The question is at which biaxial strain in the (0001) plane the mean nearest-neighbour distance of W2Mo2Se7S (P3m1) reaches 2.513 Å, within 0.001 Å. I answered it with calculations using r2SCAN+rVV10 in VASP. The available runs are at 0, +0.5, +1 and +1.5 %, and computing at any other setting was not possible.

The first run, at +1 %, gives 2.520 Å. Given that stretching a crystal usually moves its atoms apart and that the result is too high, 0 % is next. That run returned 2.513 Å. That matches 2.513 Å within tolerance, so the search is done.